Runs with PBEsol in VASP were carried out on Si5Ge3Sn2 (R3m) to find the pressure that gives a density of 4.313 g/cm³, within 0.006 g/cm³. Calculations can be carried out only at the following settings: 0, 0.5, 1 and 2 GPa.

A first run was made at 0 GPa, giving 4.266 g/cm³. The result so far is too low. Given that pressure raises the density, the appropriate next setting is 1 GPa, and the value obtained with it is 4.330 g/cm³. A straight line through the last two runs reaches the target at about 0.73 GPa. The nearest available setting, 0.5 GPa, was run next and gave 4.298 g/cm³. Neither 0.5 GPa nor 1 GPa gives a result within the tolerance, although the target of 4.313 g/cm³ lies between their results and no setting exists between them. The setting 0.5 GPa comes closest, with 4.298 g/cm³. A linear estimate puts the target at about 0.73 GPa.